At what biaxial strain in the (001) plane does Zn2SeS (P-4m2) reach a density of 4.73 g/cm³, within 0.01 g/cm³? I worked it out with PBEsol calculations in VASP 6.6.1. For this I'm restricted to runs at 0, +1.5, +3 and +4.5 %.

My first run was at +4.5 %, which gives 4.69 g/cm³.

At this point the value is too low. Since stretching a crystal usually lowers its density, I moved to +3 %, which gave 4.73 g/cm³.

That is within the tolerance, so I stopped there.